We look for a crystal among 8 crystals of space group I4mm with a formation energy of -0.89 eV/atom. A result within 0.06 eV/atom counts. Each candidate is calculated on its own with rVV10 in the unnamed code. The mean atomic mass of each candidate is already known. It is listed below.

```
candidate    mean atomic mass (u)
CdPdSb3                    116.82
MgCdPb2O4                   76.89
CdNiSb3                    107.28
Zr4Ti4CdAg3                 82.70
Ga4BiSb3                   106.64
CdPtSb3                    134.55
CdCuPb2O4                   81.79
HfNiPbO4                    72.63
```

Among crystals of space group I4mm, a higher mean atomic mass mostly goes with a higher formation energy. This is known from earlier results. It guided my choice.

First we calculate HfNiPbO4. It gives -1.95 eV/atom. That value is too low. We move to a higher mean atomic mass and take Ga4BiSb3, whose mean atomic mass is 106.64 u. The result is 0.03 eV/atom. This is too high. So we pick a crystal with a lower mean atomic mass: CdCuPb2O4, with 81.79 u. It gives -0.93 eV/atom. That matches the target of -0.89 eV/atom within the tolerance. The search ends with this crystal.